We seek, among 10 crystals of four elements, one whose minimum direct gap is 0.833 eV within 0.050 eV, calculating the minimum direct gap of one candidate at a time with optB88-vdW in CP2K 2026.2. Structures: relaxed with PBE+D3(BJ) before these calculations.

The mean atomic mass of each candidate is already known:

```
candidate          mean atomic mass (u)
WMoSe2S2 (Cm)                        84
HfSn2Se2S4 (Cm)                      78
WMo3Se2S6 (P-6m2)                    68
Bi3SbTe5Se (Pm)                     147
ZrHfSnS6 (P3m1)                      65
Sb3AsTe3Se3 (R3m)                   106
ScSb3Te3Se3 (R3m)                   103
PtSn2Se2S4 (C2/m)                    80
W3MoSe4S4 (Pmm2)                     91
WMoSe2S2 (P3m1)                      84
```

Earlier results for crystals of four elements show that those with a higher mean atomic mass mostly have a smaller minimum direct gap. This guides the choice among the candidates.

For ZrHfSnS6, the first candidate, the minimum direct gap is 1.516 eV. Since the last result is too high, the next candidate has a higher mean atomic mass: Sb3AsTe3Se3, at 106 u, giving 0.180 eV. Since the last result is too low, the next candidate has a lower mean atomic mass: WMo3Se2S6, at 68 u, giving 0.801 eV. 0.801 eV for WMo3Se2S6 is within the tolerance. Search finished after three runs.